### Finding the pressure that gives CaMgMn2Bi4 (Pmm2) a target volume per atom

At which pressure does the volume per atom of CaMgMn2Bi4 (Pmm2) come to 22.61 Å³, within 0.10 Å³? Calculations with PBEsol in VASP 6.6.1 answer the question. A run is possible at 0, 2, 4 and 6 GPa, and at no setting in between or beyond.

A first run at 4 GPa returns 22.99 Å³.
The current value is too high, and pressure lowers the volume per atom. The search therefore continues with 6 GPa, where it finds 22.30 Å³.
Between 4 GPa and 6 GPa the result passes the target of 22.61 Å³, but both values stay outside the tolerance and no further setting is available. The best result is 22.30 Å³, at 6 GPa. A straight line through the two results reaches the target at about 5.1 GPa.